The aim is a volume per atom of 9.17 Å³ for Mg6ZnO7 (R-3m), within 0.02 Å³, and the setting to vary is the biaxial strain in the (10-10) plane. Each run is a PBEsol calculation in VASP. My calculations are limited to the following settings: -2.25, -1.5, -0.75 and 0 %.

Starting at 0 %, I find 9.39 Å³. The value so far is too high. Since stretching a crystal usually gives it more volume, I move to −0.75 %, which gives 9.29 Å³. From a straight line through the two latest points I estimate about −1.65 %. So I run at −1.5 %, the nearest setting available, and find 9.18 Å³. The result lies within the tolerance of the target, so I am done after three runs.